For MgBe3O4 (I-42m), the biaxial strain in the (100) plane was sought at which the band gap equalled 6.73 eV to within 0.01 eV. The band gap was calculated with r2SCAN using the unnamed plane-wave code. No settings other than -1.5, -1, -0.5 and 0 % could be used for the runs.

A first calculation was carried out at 0 % and gave 6.70 eV. Since the first run already lay at an end of the range and fell below the target, the remaining choices lay on a single side. The search moved to -1 %, where the result was 6.76 eV. From a linear estimate based on the last two runs, the target was expected at about -0.50 %. The next run, at -0.5 %, gave 6.73 eV. The value was within the tolerance, so the search concluded after three runs.